At which share of Zr replaced by Sc does the transverse speed of sound of ZrN (rock salt) reach 5.28 km/s, to within 0.09 km/s? Calculations with PET-OMAD-S in UPET answer this. The choice is restricted to 0, 25, 50, 75 and 100 %.

A first run is made at 75 %. It gives 5.77 km/s.

That is too high, and one run does not show which way to go. A second run at 50 % gives 5.31 km/s. The result is within the tolerance. The search is complete after two runs.